It is asked at which pressure the change in volume per atom of In2CuAu4Sn (Pmm2) reaches −13.2 %, within 0.4 %. The question is answered by calculations with r2SCAN in VASP. The settings open to calculation are restricted to 4, 8, 12 and 16 GPa.

At 4 GPa, the first run yields −4.3 %. A value that is too high was obtained in the first run, which used the end point of the range of settings. The remaining settings all lie on one side of it, and 8 GPa is taken next. It gives −7.6 %. A straight line drawn through the last two points meets the target at about 14.8 GPa. The next run is carried out at the nearest available setting, 16 GPa, with the result −13.0 %. This is within the tolerance, and the search ends.